Using PBE+D3(BJ) in the unnamed code, we calculate the formation energy of 15 crystals that contain hafnium, one at a time, until we find one at -3.5019 eV/atom within 0.0300 eV/atom. Earlier calculations provide the mean nearest-neighbour distance of every candidate, as listed here.

| candidate | structure | mean nearest-neighbour distance (Å) |
|---|---|---|
| ZrHf2PtS8 | P-1 | 2.4770 |
| HfSe2 | fluorite | 2.8125 |
| ZrHfBr8 | P2 | 2.5462 |
| Hf3Se2S4 | C2/m | 2.5606 |
| HfTeSe | P3m1 | 2.7355 |
| HfSe2 | Pa-3 | 2.6803 |
| ZrHfTe2Se2 | P2/m | 2.7410 |
| Hf2TeSe2S | Pm | 2.6350 |
| HfO2 | Pca2_1 | 2.0675 |
| HfPt2Se6 | C2/m | 2.5473 |
| ZrHf2S6 | C2/m | 2.5411 |
| HfIn2CdO4 | P-3m1 | 2.0929 |
| ZrHf2Se6 | P-3m1 | 2.6746 |
| ZrHfSn2S8 | Pm | 2.5427 |
| Hf4PtSe8S2 | P3m1 | 2.6130 |

Among crystals that contain hafnium, a larger mean nearest-neighbour distance usually goes with a higher formation energy, according to earlier results. This helps us decide which candidate to try next.

We begin with HfIn2CdO4, which gives -1.6019 eV/atom.

That is too high, so next we take a crystal with a smaller mean nearest-neighbour distance: HfO2, whose mean nearest-neighbour distance is 2.0675 Å. It gives -3.5093 eV/atom.

That makes this crystal the one we wanted, and the search is done.